Goal: among 14 crystals that contain niobium, one with a formation energy of -0.83 eV/atom, within 0.03 eV/atom. The formation energy is calculated per candidate with PBE+D3(BJ) in VASP 6.6.1.

The following table gives the mean nearest-neighbour distance of the candidates, taken from earlier calculations.

\begin{tabular}{lr}
\hline
candidate & mean nearest-neighbour distance (Å) \\
\hline
NbSbI (P3m1) & 2.8110 \\
YNbTe2Se2 (P-6m2) & 2.8105 \\
TaNb3Se4S4 (P3m1) & 2.5184 \\
Nb3ReSe4S4 (P3m1) & 2.4982 \\
TaNbMo2S8 (Imm2) & 2.4301 \\
Nb2TeS3 (Pmn2\_1) & 2.5107 \\
TiNbS4 (P-3m1) & 2.4369 \\
NbWTe4 (Pmn2\_1) & 2.7576 \\
Ta2NbMoS8 (P-6m2) & 2.4496 \\
NbWS4 (P-3m1) & 2.4344 \\
NbSn3Se6S2 (P3m1) & 2.6490 \\
TiNbSnTe6 (Cm) & 2.7907 \\
NbInP2Cl2 (P2/m) & 2.5254 \\
NbSnSe2S2 (P2/m) & 2.5556 \\
\hline
\end{tabular}

Earlier results for crystals that contain niobium show that those with a larger mean nearest-neighbour distance mostly have a higher formation energy. This guides the choice of the next candidate.

1. The search begins with TaNbMo2S8, which gives -1.07 eV/atom.
2. We need a higher value and therefore a larger mean nearest-neighbour distance. The next candidate, NbInP2Cl2 (2.5254 Å), yields -0.30 eV/atom.
3. Drawing a straight line through the last two results gives a mean nearest-neighbour distance of about 2.4598 Å for the target. Next, then, is Ta2NbMoS8 (2.4496 Å), with -1.11 eV/atom.
4. A straight line through the last two results puts the target at a mean nearest-neighbour distance of about 2.4758 Å. Of those left, Nb3ReSe4S4 comes nearest (2.4982 Å), and it gives -0.82 eV/atom.

This crystal meets the target of -0.83 eV/atom, and the search stops here.